Using r2SCAN in the unnamed code, we calculate the effective electron mass of one candidate at a time, looking among 15 crystals that contain scandium for one that gives 0.9 mₑ within 0.1 mₑ.

Here is the band gap for each candidate, as found in earlier calculations.

| candidate | structure | band gap (eV) |
|---|---|---|
| YScO3 | Cm | 4.4 |
| ScAgO2 | R-3m | 2.5 |
| Y2ScGaN4 | R-3m | 1.0 |
| Y2ScCuAg2O6 | C2 | 2.6 |
| ScZrTaO6 | P4_2nm | 3.8 |
| Sc2AsPO8 | I-4m2 | 5.0 |
| Sc4AlN5 | C2/m | 0.6 |
| LaScGa2O6 | I-42m | 3.6 |
| LaScAl2O6 | P-3m1 | 4.0 |
| Sc4GaN5 | I4/mmm | 0.5 |
| Sc3InN4 | P-6m2 | 1.7 |
| ScAl2GaO6 | R3 | 5.3 |
| ScAlCu2SeS3 | P1 | 1.8 |
| ScAlGa2O6 | R3 | 4.8 |
| Y2ScInN4 | I-4m2 | 1.2 |

Earlier results for crystals that contain scandium show that those with a larger band gap mostly have a larger effective electron mass. We can use this to guide our choice.

The first candidate is Sc4AlN5, and its effective electron mass comes out as 0.3 mₑ. Too low. The next candidate should have a larger band gap, so we take ScAlCu2SeS3, at 1.8 eV, and get 0.9 mₑ. This lies within the tolerance, so the search ends with this crystal.